We searched 16 crystals of three elements for one with a band gap of 1.919 eV, within 0.100 eV. Each candidate was calculated in turn with r2SCAN in VASP 6.6.1. The structures used here had been relaxed with PBE.

For each candidate, the table gives the known mean atomic mass.

```
candidate  structure  mean atomic mass (u)
RbCuTe        P4/nmm                    92
K2SnBr6       P4/mnc                    75
NbWO5           I4mm                    51
AgAuSn2        P-3m1                   136
Mg2AsF           R3m                    36
Zn2PCl         P-4m2                    49
Cr3Ga2W3        Pmm2                   106
Zr2TiS6        P-3m1                    47
Zn2SnO4         Pbam                    45
Al3InN4        P-6m2                    31
NaCuAs      P6_3/mmc                    54
PbGeO3           R32                    66
AlGaO3          C2/m                    29
ZnHgO2          P3m1                    74
LaAlO3          Imma                    43
MgSiN2          P3m1                    20
```

We guided the choice by a trend seen in earlier results for crystals of three elements. Those with a higher mean atomic mass mostly show a smaller band gap.

The first candidate is LaAlO3. Its band gap is 4.320 eV. The result exceeds the target. RbCuTe, with its higher mean atomic mass of 92 u, gives 0.848 eV. A straight line through the last two results puts the target at a mean atomic mass of about 77 u. Of the remaining candidates, K2SnBr6 comes nearest (75 u). It gives 1.938 eV. This is the crystal that was sought.